### Finding a crystal with a given ionisation energy among films with (001) faces

I search 9 films with (001) faces for an ionisation energy of 2.4 eV, within 0.2 eV, calculating each candidate in turn with PBEsol in the unnamed code.

I list below the known mean nearest-neighbour distance of the candidates, as obtained in earlier calculations.

```
candidate	crystal structure	film	mean nearest-neighbour distance (Å)
SiGeN2O(001)	P2_1	14.4 Å	1.70
LaScO3(001)	Pnma	8.5 Å	2.11
GeN2(001)	Pa-3	4.7 Å	1.60
NbGaO4(001)	P2/c	4.9 Å	1.86
Cs2O(001)	Pnnm	10.5 Å	2.77
Li2O(001)	Pnma	8.7 Å	1.89
ZnGeO3(001)	Pnma	5.0 Å	1.86
Ag2CO3(001)	P2_1/m	4.9 Å	1.55
ThGeO4(001)	I4_1/a	8.6 Å	1.87
```

In earlier results for films with (001) faces, the ionisation energy mostly went down when the mean nearest-neighbour distance went up. This guides the search.

I start with ThGeO4(001), which gives 6.8 eV.

Too high, so I move to a larger mean nearest-neighbour distance and pick Cs2O(001) (2.77 Å). The result is 1.7 eV.

Too low, so I move to a smaller mean nearest-neighbour distance and pick LaScO3(001) (2.11 Å). The result is 5.7 eV.

I did not find a suitable crystal. Based on the results and the guiding rule, the target of 2.4 eV calls for a mean nearest-neighbour distance between 2.11 Å and 2.77 Å, and the candidates not yet computed all lie outside that range. Over three runs, the closest result was for Cs2O(001), with 1.7 eV.